Pressure required for a target mean nearest-neighbour distance in V2CuS4 (spinel)

The task is to find the pressure at which the mean nearest-neighbour distance of V2CuS4 (spinel) reaches 2.2527 Å, within 0.0030 Å. This is determined by calculations with PBEsol in GPAW 26.7.0. Permitted settings for the runs: 0, 1.5, 4.5 and 6 GPa.

Run 1 at 4.5 GPa gives 2.1966 Å.

Pressure usually brings the atoms closer together, and the value so far is too low. The next run accordingly uses 0 GPa and yields 2.2539 Å.

This is within the tolerance, and the search ends.